The task is to find, among 12 crystals of space group P-42m, a crystal with a density of 7.093 g/cm³, to within 0.100 g/cm³. Each candidate is calculated separately with PET-MAD-S 1.6 in UPET 0.3.1.

The mean atomic mass of every candidate is known beforehand and is shown below.

| candidate | mean atomic mass (u) |
|---|---|
| MgZn2As2P4 | 47.6 |
| Al2GaBAs4 | 54.3 |
| Na2CuAgI4 | 90.6 |
| Al4Sb2AsP | 57.2 |
| Si2Ge5Sn | 67.3 |
| Mg2ZnAs2P4 | 43.1 |
| NaLuRhSb | 105.7 |
| In4Sb2AsP | 101.1 |
| Ta2SiGe4Pb | 111.0 |
| B4Sb2AsP | 49.1 |
| Ga4Sb2AsP | 78.5 |
| TaNbCu6Te8 | 104.7 |

Among crystals of space group P-42m, a higher mean atomic mass has mostly gone with a higher density in earlier results. This helps us decide which candidate to try. The search opens with Na2CuAgI4, whose density turns out to be 4.110 g/cm³. The value is below the target. We therefore choose Ta2SiGe4Pb, which has a higher mean atomic mass of 111.0 u, and obtain 7.085 g/cm³. That value is near enough to the target, and we stop here with this crystal.